## Finding a wanted maximum atomic spin moment among crystals of space group Fm-3m

This section looks for a maximum atomic spin moment of 3.70 μB among 11 crystals of space group Fm-3m, with a tolerance of 0.09 μB. Calculations use PBEsol in ABINIT and are done one by one.

Earlier calculations provide the density of states near the Fermi level for all candidates. They are listed here.

\begin{tabular}{lr}
\hline
candidate & DOS within 0.2 eV of the Fermi level (states/eV per atom) \\
\hline
Fe3Sn & 0.845 \\
AlFe3 & 0.885 \\
K2LiMnF6 & 0.439 \\
K2OsBr6 & 0.525 \\
Cs2LiMnF6 & 0.474 \\
Ag6Mo & 0.503 \\
Ba2FeMoO6 & 0.184 \\
Ba2CoWO6 & 0.463 \\
BaSrRu2O6 & 0.522 \\
Fe3Si & 0.840 \\
GaFe3 & 0.812 \\
\hline
\end{tabular}

For crystals of space group Fm-3m, a higher density of states near the Fermi level mostly goes with a smaller maximum atomic spin moment. The choice of candidate follows this.

A first calculation on AlFe3 gives 2.37 μB. To bring the value up, a crystal with a lower density of states near the Fermi level is chosen. This is K2OsBr6 (0.525 states/eV per atom), which gives 1.32 μB. For K2OsBr6, the value moved the wrong way. The density of states near the Fermi level is therefore not the only factor. The search goes on. To bring the value up, a crystal with a lower density of states near the Fermi level is chosen. This is Ba2FeMoO6 (0.184 states/eV per atom), which gives 3.68 μB. This crystal matches the target. No further candidates are needed.